Picking one of the crystals of space group P4/mmm by its longitudinal speed of sound

This search covers 9 crystals of space group P4/mmm. The target is a longitudinal speed of sound of 6.063 km/s, within 0.100 km/s. We run PET-OMat-S in UPET for one candidate at a time.

The table below shows the mean nearest-neighbour distance for each candidate. These values come from earlier calculations.

<table>
<tr><th>candidate</th><th>mean nearest-neighbour distance (Å)</th></tr>
<tr><td>SrLi4Se2I2</td><td>2.718</td></tr>
<tr><td>Ba2TiTaO6</td><td>2.188</td></tr>
<tr><td>InCu2Au</td><td>2.774</td></tr>
<tr><td>ZrCoSi2</td><td>2.715</td></tr>
<tr><td>FeRu6Sb</td><td>2.640</td></tr>
<tr><td>Al5FeCu4</td><td>2.539</td></tr>
<tr><td>HfNbSiC</td><td>2.447</td></tr>
<tr><td>MnZn2Au</td><td>2.688</td></tr>
<tr><td>NiRuGe2</td><td>2.586</td></tr>
</table>

For crystals of space group P4/mmm, earlier results show that a larger mean nearest-neighbour distance mostly goes with a lower longitudinal speed of sound. We use this to pick the next candidate.

We start with SrLi4Se2I2. Its longitudinal speed of sound comes out as 3.293 km/s.

The result is too low. Next comes a crystal with a smaller mean nearest-neighbour distance. We take HfNbSiC (2.447 Å) and get 5.548 km/s.

Too low. We move to a smaller mean nearest-neighbour distance and choose Ba2TiTaO6, whose mean nearest-neighbour distance is 2.188 Å. The result is 6.283 km/s.

The target was 6.063 km/s. Based on the results and the rule behind the search, the mean nearest-neighbour distance of the wanted crystal should lie between 2.188 Å and 2.447 Å. No candidate left to try has a mean nearest-neighbour distance there. The nearest value came from Ba2TiTaO6: 6.283 km/s.